The aim was to find the share of Co replaced by Ir at which Co9CuAg2 (Pm) has a lattice parameter b of 2.5446 Å, to within 0.0090 Å, using PBEsol calculations in the unnamed plane-wave code. Calculations are available only at 0, 11.1, 66.7, 77.8 and 100 %, so the answer is limited to these settings.

We started at 77.8 %, which gives 2.7069 Å. This is too high, and since one run does not show which way to go, we made a second run at 66.7 %, which gives 2.6963 Å.

The last step helped but did not go far enough, so 11.1 %, further along, came next and gave 2.5836 Å. The change was in the right direction but too small, and the next run, at 0 %, goes further. It gives 2.5458 Å. The target, 2.5446 Å, is thus reached within the tolerance after four runs, and the search ends.